Which share of Nb replaced by Pb gives Nb2WMo (Pmm2) the wanted lattice parameter c

The target is a lattice parameter c of 9.220 Å for Nb2WMo (Pmm2), with a tolerance of 0.003 Å. The setting varied is share of Nb replaced by Pb. Each run is a PBE calculation in VASP 6.6.1. Only 0, 6.25, 12.5 and 25 % can be used as settings.

Starting at 6.25 % gives a value of 9.188 Å.

Too low. A single run cannot show the direction, so 12.5 % is tried next. It gives 9.220 Å. The search ends here, after two runs. The result is within the tolerance.